We search 12 crystals that contain ruthenium for a density of states near the Fermi level of 0.491 states/eV per atom, allowing 0.020 states/eV per atom. The candidates are calculated one after another with PBEsol, using Quantum ESPRESSO 7.5. Below, each candidate is listed with its mean atomic mass, which is known beforehand.

```
candidate	mean atomic mass (u)
TaAlCoRu (Pmmm)	91.98
Ni2PdRuSi4 (Pm)	54.65
HfTiRuN3 (Imm2)	61.57
RuAs (wurtzite)	88.00
Co8NiRu (P3m1)	63.12
Al3Ru (P-6m2)	45.50
IrRu3Si4 (Pm)	75.97
MnNi2Pt3Ru2 (Cmmm)	119.96
V3RuCN3 (P3m1)	38.49
Ir3Ru7 (P3m1)	128.42
PdRuGe (P6_3/mmc)	93.37
LiGa2Ru (Heusler)	61.86
```

Among crystals that contain ruthenium, a higher mean atomic mass mostly goes with a higher density of states near the Fermi level, according to earlier results. We use this to choose the next candidate.

1. First, RuAs is calculated. The result is 0.568 states/eV per atom.
2. This is too high, so the next candidate should have a lower mean atomic mass: IrRu3Si4, with 75.97 u. It gives 0.487 states/eV per atom.

This crystal meets the target of 0.491 states/eV per atom within the tolerance, so it is the one we wanted.